The task is to find the pressure that puts the maximum zone-centre phonon frequency without LO shift of Mg2Si (antifluorite) at 314.8 cm⁻¹, with a tolerance of 2.0 cm⁻¹. We calculate with PBEsol, using VASP. The available settings are 0, 2, 4 and 6 GPa. There are no runs at any other setting.

First run, at 0 GPa: 281.8 cm⁻¹.

We started at one end of the settings and landed too low. So the search continues on the only side left, with 4 GPa, giving 314.2 cm⁻¹.

That is within the tolerance, so the search stops here.